Out of 8 crystals that contain germanium, one with a minimum direct gap of 1.44 eV is wanted, within 0.20 eV. The minimum direct gap of each candidate is calculated separately, with HSE06@PBE in GPAW 26.7.0. Structural relaxation was done in advance with PBE, and these calculations start from the relaxed structures. For each candidate, the mean atomic mass is already known and is given in the following table.

```
candidate	structure	mean atomic mass (u)
CsRbGeF6	P3m1	45.0
GeCO4	Cc	24.8
MgCdGe2O4	Pm	43.2
GeSiC2	P6_3mc	31.2
GePb2O6	C2	64.8
ZrGeO4	P2_12_12	38.0
GeC2O6	C2	21.4
PbGeO3	R32	65.6
```

Earlier results for crystals that contain germanium show that those with a higher mean atomic mass mostly have a smaller minimum direct gap. This guides the choice of candidates. First, GeC2O6 is calculated, giving 6.64 eV. This is too high, so the next candidate has a higher mean atomic mass: GePb2O6, whose mean atomic mass is 64.8 u. It gives 1.36 eV. With this result, the search for a crystal near 1.44 eV is complete.